**Selecting one of the films that contain germanium by its ionisation energy**

The question is which of 10 films that contain germanium has an ionisation energy of 5.88 eV, within 0.06 eV. The ionisation energy was calculated for one candidate at a time, with LDA in GPAW 26.7.0. The geometries used here come from an earlier relaxation with PBEsol. The table below gives the band gap of the candidates, taken from earlier calculations.

| candidate | crystal structure | film | band gap (eV) |
|---|---|---|---|
| Ca2ZrGeB2P2(100) | – | 8 Å, Zr at the surface | 0.3 |
| GeTe(11-20) | R3m | 16.6 Å | 0.6 |
| Ge2SnPb3Te6(110) | – | 10 Å, Ge at the surface | 0.4 |
| GeSn(10-10) | wurtzite | 7.5 Å, H-capped | 0.7 |
| SiGe(0001) | R-3m | 19.2 Å, H-capped | 0.7 |
| TiGeO4(010) | Cmmm | 12.9 Å | 1.3 |
| Si3Ge(11-20) | R3m | 7.8 Å, H-capped | 1.1 |
| MgGeN2(11-20) | P3m1 | 9.6 Å | 0.8 |
| Cd3Ge5Pb2N10(11-20) | – | 8 Å, Pb at the surface | 0.5 |
| Ge3N4(0001) | P6_3/m | 7.7 Å | 0.8 |

For films that contain germanium, previous results indicate that the band gap and the ionisation energy tend to rise together: where the band gap is larger, the ionisation energy is mostly higher as well. This informs the order of candidates. For the first candidate, SiGe(0001), the ionisation energy comes out as 4.62 eV. The value is too low. Moving to a larger band gap, the next candidate was Si3Ge(11-20), with 1.1 eV, and it gave 4.77 eV. That is too low, so the next candidate should have a larger band gap: TiGeO4(010), at 1.3 eV. It gave 8.08 eV. After three runs, the search has not found a suitable crystal. The results and the guiding rule place the wanted band gap between 1.1 eV and 1.3 eV, yet no candidate left to try lies in that interval. The nearest value came from Si3Ge(11-20), with 4.77 eV.